**Selecting among point defects in crystals that contain gallium by change in volume per atom**

The runs below search 11 point defects in crystals that contain gallium for one with a change in volume per atom of -0.90 %, within 0.10 %. Candidates are taken in turn, and each is calculated with PBEsol in GPAW 26.7.0.

Earlier calculations supply the distance to the site's neighbours of the candidates, and the table below gathers these values.

```
candidate    crystal structure                                             defect  mean distance to neighbours (Å)
AlGa5As6                  P3m1                         Fe-doped, cell of 36 atoms                           2.3754
AgGaS2                   I-42d                                           12.5% Cd                           2.5451
Ga2SbAs                   Pmm2  12.5% Ge, −0.8% biaxial strain in the (100) plane                           2.4307
ScAl2Ga3As6               P31m                         Mg-doped, cell of 36 atoms                           2.5751
Ga6SbAs5                  P31m                         Cd-doped, cell of 36 atoms                           2.5818
Ga2InAs3                  Pmm2                         Be-doped, cell of 24 atoms                           2.2861
GaIn2Sb2As                P3m1                                             25% Pb                           2.9439
GaIn2Te2Se                P3m1                         Ge-doped, cell of 24 atoms                           2.8890
AlGa                      R-3m                         Si-doped, cell of 32 atoms                           2.8566
Al2GaInS6                   R3                         Hg-doped, cell of 30 atoms                           2.6745
SrGaCu2                   R-3m                                             25% Cd                           2.5800
```

For point defects in crystals that contain gallium, earlier results show that the distance to the site's neighbours and the change in volume per atom mostly rise together, with a larger distance to the site's neighbours usually meaning a larger change in volume per atom. This pattern guided which candidates were tried.

1. The first candidate is Ge-doped GaIn2Te2Se, which gives 0.16 %.
2. Since the value lies above the target, the search moves to a smaller distance to the site's neighbours and takes Hg-doped Al2GaInS6 (2.6745 Å), which yields 2.66 %.
3. Contrary to the rule of thumb, Hg-doped Al2GaInS6 took the value further from the target. The distance to the site's neighbours evidently does not decide the outcome by itself, and the search goes on. Being above the target, this calls for a smaller distance to the site's neighbours. The next candidate is therefore Be-doped Ga2InAs3, whose distance to the site's neighbours of 2.2861 Å leads to -2.88 %.
4. Drawing a straight line through the two most recent results places the target near a distance to the site's neighbours of 2.4249 Å. The nearest remaining candidate is Ga2SbAs with 12.5% Ge (2.4307 Å), which yields -0.90 %.

This crystal is therefore the one the search was looking for, found after four runs.